This section searches 10 films with (11-20) faces for a crystal with a surface energy of 2.047 J/m², to within 0.070 J/m². Each candidate in turn is calculated in VASP 6.6.1 with PBE.

Earlier calculations give the mean nearest-neighbour distance of each candidate, as listed in the following table.

| candidate | crystal structure | film | mean nearest-neighbour distance (Å) |
|---|---|---|---|
| Al2Ga3As3P2(11-20) | R3m | 6.0 Å | 2.41 |
| PdBi(11-20) | NiAs type | 6.5 Å | 2.80 |
| MgIn2N2(11-20) | R-3m | 8.3 Å | 2.17 |
| ZnCdTe2(11-20) | P3m1 | 6.7 Å | 2.68 |
| NiPt(11-20) | WC type | 6.8 Å | 2.50 |
| LiCoO2(11-20) | R-3m | 8.5 Å | 1.91 |
| Cd3Te2Se(11-20) | P3m1 | 6.9 Å | 2.73 |
| CdHgSeS(11-20) | P3m1 | 6.5 Å | 2.54 |
| MgB2(11-20) | P6/mmm | 4.6 Å | 1.91 |
| ZnSnN2(11-20) | R3m | 3.4 Å | 1.94 |

Among films with (11-20) faces, a larger mean nearest-neighbour distance has mostly gone together with a lower surface energy in earlier results, and the search makes use of this. The search starts with CdHgSeS(11-20). Its surface energy is 0.195 J/m². Below the target as it is, this result calls for a crystal with a smaller mean nearest-neighbour distance. The choice falls on LiCoO2(11-20), with 1.91 Å, which gives 2.059 J/m². With this result inside the tolerance, the search among the crystals stops here.